This section determines the share of Si replaced by Hf at which Si2GeN4 (P2_1/m) has a lattice parameter b of 2.94 Å, to within 0.02 Å, using PET-MAD-S 1.6+D3(BJ) calculations in UPET 0.3.1. I could run the calculations only at the following settings: 0, 25, 50, 75 and 100 %.

At 25 %, the first calculation yielded 3.03 Å. Too high a value and no indication of direction led to a second run, at 75 %, which yielded 3.22 Å. According to a linear estimate, the target lies at about 1 %. The run at 0 %, as close to this as the settings allow, gave 2.95 Å. Since this value lies within the tolerance, no further runs were needed, and the search took three runs in total.